Dependence of the minimum direct gap of Ga3As2P (P3m1) on biaxial strain in the (0001) plane

The aim is to find the biaxial strain in the (0001) plane at which the minimum direct gap of Ga3As2P (P3m1) reaches 0.915 eV, within 0.010 eV. This is determined with G0W0@PBEsol calculations in VASP. All structures used here had previously been relaxed with PBE. Runs are available at 0, +0.5, +1 and +1.5 % and at no intermediate or further settings.

The first calculation is done at 0 % and gives 1.218 eV. With the first run at the edge of the range giving too high a value, the search could only move in one direction. +0.5 % was therefore used next and gave 1.147 eV. Continuing in the same direction to +1 % gives 1.039 eV, as the previous step was too short. From the last two runs, a linear estimate gives roughly +1.57 %. The next run is therefore at +1.5 %, the nearest possible setting, and gives 0.921 eV. Since this is close enough to 0.915 eV, the search is complete.

The table below lists all runs described above in the order in which they were carried out.

| strain (%) | minimum direct gap (eV) |
|---|---|
| 0 | 1.218 |
| 0.5 | 1.147 |
| 1 | 1.039 |
| 1.5 | 0.921 |